The target is a band gap of 5.510 eV for LuYAl2O6 (P-3m1). A deviation of up to 0.008 eV is acceptable. We change the biaxial strain in the (10-10) plane and calculate with mBJ in VASP 6.6.1. Before these calculations, the structures were relaxed. The method used for that step was r2SCAN. Keep in mind that only a few settings are available. They are -2, -1, 0, +1 and +2 %.

At 0 %, the first calculation yields 5.555 eV. The result is above the target. We do not yet know the direction to move. We try -2 % and get 5.612 eV.

Draw a straight line through the last two runs. It reaches the target at about +1.6 %. The nearest available setting is +2 %, which gives 5.461 eV. The last two runs define a straight line. That line hits the target near +0.7 %. We run at +1 %, the nearest setting, and obtain 5.513 eV. We have hit the target within the tolerance. The search is over.